### The strain along [0001] under uniaxial stress required for a given mean nearest-neighbour distance of AgBiSe2 (R-3m)

This entry determines the strain along [0001] under uniaxial stress at which AgBiSe2 (R-3m) attains a mean nearest-neighbour distance of 2.9165 Å, within a tolerance of 0.0009 Å. The calculations use MACE-MPA-0 and were run in MACE 0.3.16. It should be understood that results can be obtained solely at -1.5, 0, +1.5 and +3 %.

Starting at −1.5 %, one obtains 2.9114 Å. At this stage the result is too low. It is known that stretching a crystal usually moves its atoms apart, and the search therefore moves to +1.5 %, where the value is 2.9221 Å. A straight line through the last two runs reaches the target at about −0.1 %. The nearest available setting is 0 %, which gives 2.9163 Å. This result agrees with the target of 2.9165 Å within the tolerance, and the search ends after three runs.